Search for a given density in crystals of space group R32 that contain oxygen

Target: a density of 3.4 g/cm³, within 0.2 g/cm³, among 15 crystals of space group R32 that contain oxygen. Candidates are computed in turn with PET-OMat-S in UPET.

Already known for all candidates is the mean atomic mass:

\begin{tabular}{lr}
\hline
candidate & mean atomic mass (u) \\
\hline
LiCrC2O6 & 18 \\
VGaO3 & 34 \\
Ba6Pd5O15 & 61 \\
GaInO3 & 47 \\
SnO2 & 50 \\
Sr2SiCO6 & 31 \\
BaGa2SnO6 & 49 \\
LaRu2BiO6 & 65 \\
GeO2 & 35 \\
Co3Au3O8 & 64 \\
SiO2 & 20 \\
LaAl2PbO6 & 50 \\
CrCoO3 & 32 \\
LaTi2BiO6 & 54 \\
Ta2CuAgO6 & 63 \\
\hline
\end{tabular}

Since a higher mean atomic mass has mostly meant a higher density for crystals of space group R32 that contain oxygen in earlier results, the next candidate is picked by its mean atomic mass. The search starts with LiCrC2O6, which gives 2.9 g/cm³. Since the result falls short of the target, the next candidate is chosen with a higher mean atomic mass. This is SiO2, with a mean atomic mass of 20 u, and its calculation yields 2.0 g/cm³. Against the rule of thumb, SiO2 lands further from the target. The mean atomic mass alone does not decide the result, and the search continues. To go up, the next choice is Sr2SiCO6, whose mean atomic mass of 31 u is higher. It gives 3.3 g/cm³. That matches the target of 3.4 g/cm³, so this is the crystal sought, found after three runs.